Which of 11 crystals that contain magnesium has a band gap of 0.9 eV, within 0.1 eV? The band gap was calculated for one candidate at a time with PBE+D3(BJ) in CP2K. The crystal structures used here had previously been relaxed with PBEsol.

The known mean atomic masses of the candidates are as follows.

```
candidate,structure,mean atomic mass (u)
MgZn2CdO4,Cm,41
Mg2CdAu,Heusler,89
Mg2GeTe2O2,Cm,58
MgZnO2,R3m,30
Li2Mg2PN,R3m,18
MgZnTe2,P3m1,86
MgCuP,P6_3/mmc,40
MgSnO3,R32,38
MgZn5O6,C2,37
MgSe2O5,C2/c,33
MgCd3Te4,Cmmm,109
```

Earlier results for crystals that contain magnesium show that those with a higher mean atomic mass mostly have a smaller band gap. This tendency guides the choice of the next candidate. For Mg2CdAu, the first candidate, the calculated band gap is 0.0 eV. To raise the result, a candidate with a lower mean atomic mass is needed. Mg2GeTe2O2, at 58 u, gives 0.0 eV. As the result falls short of the target, the search moves to a lower mean atomic mass. The next candidate, MgSe2O5 (33 u), yields 3.2 eV. The last two results define a straight line. It reaches the target at a mean atomic mass of about 51 u. Among those left, MgZn2CdO4 is closest, at 41 u, and gives 0.9 eV. This is the crystal that was looked for, and the search concludes after four runs.